## Search among crystals of space group P4/mmm that contain platinum for a given maximum zone-centre phonon frequency without LO shift

This search looks for a maximum zone-centre phonon frequency without LO shift of 262.4 cm⁻¹, within 4.0 cm⁻¹, among 9 crystals of space group P4/mmm that contain platinum. Each candidate is calculated in turn, using PET-OMat-S in UPET. Candidates and their known mean atomic mass:

| candidate | mean atomic mass (u) |
|---|---|
| Pt2WMo | 167 |
| TaNbPt6 | 181 |
| MgTiPt2 | 116 |
| Mn3Ni8Pt | 69 |
| Mn3FePt12 | 160 |
| Ga2PtRu | 109 |
| Ti2CoPt | 87 |
| Co2Ni5Pt | 76 |
| Fe4CoPt5 | 126 |

In earlier results for crystals of space group P4/mmm that contain platinum, the mean atomic mass and the maximum zone-centre phonon frequency without LO shift mostly move in opposite directions. A higher mean atomic mass points to a lower maximum zone-centre phonon frequency without LO shift. This guides the search.

1. The first candidate is Pt2WMo. Its maximum zone-centre phonon frequency without LO shift comes out as 206.6 cm⁻¹.
2. The result is below the target. Next is Ga2PtRu, whose mean atomic mass is lower, at 109 u. It gives 234.2 cm⁻¹.
3. This falls short. The next candidate, Co2Ni5Pt, has a lower mean atomic mass of 76 u. Its result is 263.5 cm⁻¹.

Co2Ni5Pt gives 263.5 cm⁻¹ and meets the target. It took three runs in all.